The pressure is sought at which the lattice parameter c of WMoP2I2 (Pmc2_1) comes to 6.163 Å, to within 0.004 Å. Runs use r2SCAN+D3(BJ) with VASP. The entries for this crystal cover 0, 1, 2 and 4 GPa and no other settings.

At 2 GPa, the starting point, the result is 6.141 Å. The last result is too low. As pressure usually shortens the lattice parameters, the next candidate is 0 GPa, whose run gives 6.181 Å. The last two results, joined by a straight line, point to about 0.9 GPa. At 1 GPa, the nearest setting, the result is 6.161 Å. The result lies within the tolerance, and the search stops here.